We seek the share of Co replaced by Ir at which the Debye temperature of GaCo (CsCl type) equals 269.04 K to within 9.00 K. The calculations use r2SCAN as implemented in VASP. Runs are limited to 0, 50, 75 and 100 %, and no intermediate settings are available.

Starting at 50 %, we obtain 323.86 K. Because this is above the target and one run cannot show the trend, a second run at 0 % is needed. It yields 452.77 K. A linear estimate from the last two results places the target near 71 %. We therefore run at 75 %, the closest available setting, and obtain 314.75 K. The last two results define a straight line that meets the target at about 100 %. At 100 %, the nearest setting available, the value is 271.79 K. The result is within the tolerance of the target value, so no further runs are needed.